## A target volume per atom among crystals of space group I4/mmm

The task is to find, among 16 crystals of space group I4/mmm, a crystal whose volume per atom is 21.024 Å³ to within 0.600 Å³. I run PET-OMAD-S calculations in UPET for one candidate after another.

I do not need to calculate the mean atomic mass. It is known for all candidates and listed here.

```
candidate	mean atomic mass (u)
Ba2ZrS4	70.6
InTl5Bi6	199.2
YSc2In2N5	47.8
VRh8	97.1
Zr2Pb3Se7	113.1
Sc2InN3	41.1
Ca2Ni6P5	45.2
Rb2HgF4	63.9
Ti2In	70.2
TaAl2Cu	74.6
Zr2Hf2CN3	74.2
Cs2HgO2	99.7
YSc2AlN4	32.7
KAu2BN2	78.6
YRu2P2	70.6
Ca4P2O	34.0
```

I choose the next candidate using a trend from earlier results: in crystals of space group I4/mmm, a higher mean atomic mass mostly comes with a larger volume per atom.

The first candidate is Cs2HgO2. Its volume per atom comes out as 27.422 Å³.

To bring the value down, I go to a crystal with a lower mean atomic mass: Rb2HgF4 (63.9 u). It gives 20.522 Å³.

With this crystal I have found the one with 21.024 Å³, after two runs in all.